The task is to find, among 13 crystals of space group Pm, a crystal whose mean nearest-neighbour distance is 2.2931 Å to within 0.0300 Å. The mean nearest-neighbour distance is computed with PBEsol in VASP, one crystal after another. The mean atomic mass is already known for every candidate and is listed below.

```json
[
  {"candidate": "Co3PdSi3Ge", "mean atomic mass (u)": 55.0},
  {"candidate": "Al5GaAs6", "mean atomic mass (u)": 54.5},
  {"candidate": "In4PN3", "mean atomic mass (u)": 66.5},
  {"candidate": "HfV3Si4", "mean atomic mass (u)": 55.5},
  {"candidate": "Pb2TeSeO6", "mean atomic mass (u)": 71.7},
  {"candidate": "Si7Ge3SnC5", "mean atomic mass (u)": 37.1},
  {"candidate": "In3CuAg2Sn2", "mean atomic mass (u)": 107.6},
  {"candidate": "AlGaIn2Sb4", "mean atomic mass (u)": 101.7},
  {"candidate": "CoNi5Ir2Si8", "mean atomic mass (u)": 60.1},
  {"candidate": "TiV3O8", "mean atomic mass (u)": 27.4},
  {"candidate": "NaLiHf4Bi2O12", "mean atomic mass (u)": 67.7},
  {"candidate": "NaLiLa2Sn4O12", "mean atomic mass (u)": 48.7},
  {"candidate": "VSiC2", "mean atomic mass (u)": 25.8}
]
```

Earlier results for crystals of space group Pm show that those with a higher mean atomic mass mostly have a larger mean nearest-neighbour distance. We use this to decide which candidate to try next. Our first candidate, Si7Ge3SnC5, gives 2.0138 Å. The result is below target, so CoNi5Ir2Si8, with a higher mean atomic mass of 60.1 u, is next. It gives 2.2855 Å. This crystal matches the target of 2.2931 Å, and the search ends after two runs.